For Zn3AlInO6 (R3m), the strain along [0001] under uniaxial stress is adjusted until the maximum zone-centre phonon frequency without LO shift comes to 685 cm⁻¹, within 2 cm⁻¹. The maximum zone-centre phonon frequency without LO shift is calculated with r2SCAN in the unnamed plane-wave code. Runs are available only at -1, 0, +1 and +2 %.

Starting at 0 %, the calculation gives 697 cm⁻¹.

This is too high. One run does not show which way to go, so a second run is made at +1 %. It gives 684 cm⁻¹. The search finished after two runs. The last result is within the tolerance.